Which shear strain between [1-100] and [0001] gives TiNbCN (R3m) a mean nearest-neighbour distance of 2.1393 Å, to within 0.0010 Å? Calculations with PBE in VASP are used to find out. Consider only 0, +1.12, +2.25 and +3.38 %, since runs at any other setting are not possible here.

At 0 %, the calculation yields 2.1652 Å.

The first value is too high, and it was obtained at an end of the range. Only one direction is left. Setting +1.12 % gives 2.1565 Å.

Drawing a straight line through the last two results puts the target near +3.3 %. The closest setting available is +3.38 %. It gives 2.1389 Å.

The tolerance is satisfied, and the search is complete.